A search among crystals of space group P-4m2 for a crystal with a given mean nearest-neighbour distance

This search looks among 12 crystals of space group P-4m2 for one whose mean nearest-neighbour distance is 1.9747 Å within 0.0300 Å, calculating candidates one by one with PET-MAD-S 1.6 in UPET. The table below gives the known mean atomic mass of each candidate.

| candidate | mean atomic mass (u) |
|---|---|
| GaAlP2 | 40 |
| ZnSnP2 | 62 |
| MgCdTe2 | 98 |
| Hg4Te3Se | 158 |
| Y3SiGeF | 64 |
| SnPb3 | 185 |
| GaAlAs2 | 62 |
| TiVC2 | 31 |
| In4Sb3N | 105 |
| AlIn5As6 | 88 |
| GeSnC2 | 54 |
| GaAlN2 | 31 |

The choice of candidates was guided by earlier results for crystals of space group P-4m2, in which a higher mean atomic mass mostly came with a larger mean nearest-neighbour distance.

For the first candidate, Y3SiGeF, the calculation gives 2.6136 Å.

To bring the result down, we choose a crystal with a lower mean atomic mass, TiVC2 at 31 u, which gives 1.9765 Å.

This crystal therefore meets the target of 1.9747 Å, which completes the search after two runs.